**Which strain along [11-20] under uniaxial stress gives the wanted volume per atom for Ba2TiVS6 (P-3m1)**

To find the strain along [11-20] under uniaxial stress that gives Ba2TiVS6 (P-3m1) a volume per atom of 21.24 Å³ (within 0.01 Å³), I ran UPET 0.3.1 with PET-OMAD-S at several settings. The calculations can only be done at -0.75, 0, +0.75 and +1.5 %, so those are the values to pick from.

First I tried 0 %. The result was 21.32 Å³. The value so far is too high. We know that stretching a crystal usually gives it more volume. So I tried -0.75 % next. It gives 21.24 Å³. This lies within the tolerance of the target. The search took two runs.